### Biaxial strain in the (001) plane as a control parameter for the band gap of Ba2TiSnO6 (P4/mmm)

The biaxial strain in the (001) plane at which the band gap of Ba2TiSnO6 (P4/mmm) reaches 2.33 eV, within 0.02 eV, was determined from PBEsol calculations performed with GPAW 26.7.0. The search is limited to the values 0, +0.8, +1.6 and +2.4 %, at which calculations can be performed.

A value of 2.51 eV resulted from the initial run at 0 %. The first run sat at the edge of the available settings and exceeded the target. The search therefore moved inward to +0.8 %, where the result was 2.40 eV.

The target is reached at about +1.31 % according to a straight line through the last two results. At +1.6 %, the closest available setting, 2.28 eV was found. The target of 2.33 eV falls between the results obtained with +0.8 % and +1.6 %, which are neighbouring settings, yet neither result lies within the tolerance. The nearer value, 2.28 eV, corresponds to +1.6 %. An estimate of approximately +1.27 % is obtained by linear interpolation.

A complete list of the runs, given in the order of execution, is provided in the table below.

```
strain (%)  band gap (eV)
0                    2.51
0.8                  2.40
1.6                  2.28
```